### Finding the biaxial strain in the (001) plane that gives Co2NiB (Pnma) a chosen density

Let's find the biaxial strain in the (001) plane at which the density of Co2NiB (Pnma) hits 8.482 g/cm³, within 0.009 g/cm³. We use VASP with PBEsol for each run. The settings we can run are 0, +0.75, +1.5 and +2.25 %, and those are the only ones available to us.

At +0.75 %, our first calculation comes out at 8.546 g/cm³. Here the physics tells us where to go: stretching a crystal usually lowers its density. Our value is too high, so we step to +2.25 % and get 8.428 g/cm³.

If we draw a straight line through the last two points, it hits the target near +1.56 %. So we run at +1.5 %, the closest available setting, and get 8.488 g/cm³. That falls within the tolerance, so we are done.